Here the question is at which biaxial strain in the (001) plane the mean nearest-neighbour distance of Si2Ge2Sn (Cm) comes to 2.4693 Å (within 0.0006 Å). Calculations with GFN1-xTB in tblite provide the answer. Runs are available at 0, +0.5, +1 and +1.5 % and at no other settings.

The first run, at 0 %, gives 2.4608 Å. The value so far is too low. Since stretching a crystal usually moves its atoms apart, the next run moved to +0.5 %, which gave 2.4651 Å.

A straight line through the last two runs reaches the target at about +0.99 %. The nearest available setting is +1 %, which gives 2.4695 Å. The result falls within the tolerance, so this setting is the one we keep.